Among 9 crystals of space group P-6c2, I searched for one with a band gap on the k-point mesh within 0.09 eV of 0.51 eV, calculating the candidates one at a time with r2SCAN in VASP 6.6.1. Before the calculations, the crystal structures had been relaxed with PBE+U. Zero stands for any gap under 0.1 eV. The mean atomic mass of each candidate is already known and is listed below.

| candidate | mean atomic mass (u) |
|---|---|
| CsVSi3O9 | 29.4 |
| KNiN3O9 | 20.3 |
| RbZn3FeF9 | 36.3 |
| RbVSi3O9 | 26.0 |
| BaMn3SnO9 | 40.3 |
| RbVSn3O9 | 45.5 |
| NaBe3NiF9 | 20.0 |
| KVSi3O9 | 22.7 |
| BaCr4O9 | 35.0 |

For crystals of space group P-6c2, earlier results indicate that a higher mean atomic mass mostly goes with a smaller value of band gap on the k-point mesh, and I chose the candidates with this in mind. For the first candidate, CsVSi3O9, the band gap on the k-point mesh is 1.59 eV. That is too high, so I turned next to a crystal with a higher mean atomic mass: BaMn3SnO9, whose mean atomic mass is 40.3 u. It gives 0.51 eV. This crystal is the one I was looking for.